The search covers 14 crystals that contain cadmium. Effective electron mass is calculated successively with LDA in SIESTA until a value within 0.010 mₑ of 0.245 mₑ is found. Table: band gap per candidate, from earlier calculations.

| candidate | structure | band gap (eV) |
|---|---|---|
| Cs2CdPbI6 | Fm-3m | 0.9 |
| ZnCdHgS3 | P3m1 | 0.6 |
| Mg2CdHg2Te5 | I-4m2 | 0.6 |
| SrCdSbF | P4/nmm | 0.8 |
| Mg2ZnCdO4 | Pm | 1.5 |
| AlCd2AgS4 | I-42m | 1.5 |
| CdPbSeS | P3m1 | 0.9 |
| Li6CdCl8 | Fm-3m | 4.1 |
| MgZn2CdSn2O8 | C2/m | 0.5 |
| CdGeO3 | R-3c | 1.1 |
| ZnCdHgTe3 | P3m1 | 0.4 |
| Li2CdSiO4 | Pmn2_1 | 3.0 |
| ZnCd3Te4 | Cm | 0.8 |
| CdHg3I8 | Pmm2 | 1.3 |

For crystals that contain cadmium, earlier results indicate that the effective electron mass is mostly larger where the band gap is larger. Candidates are selected accordingly.

For CdHg3I8, the first candidate, the calculation gives 0.181 mₑ. Below target. A candidate with a larger band gap is taken: Mg2ZnCdO4, band gap = 1.5 eV, giving 0.248 mₑ. The result matches 0.245 mₑ, so this crystal is the one sought. The search ends after two runs.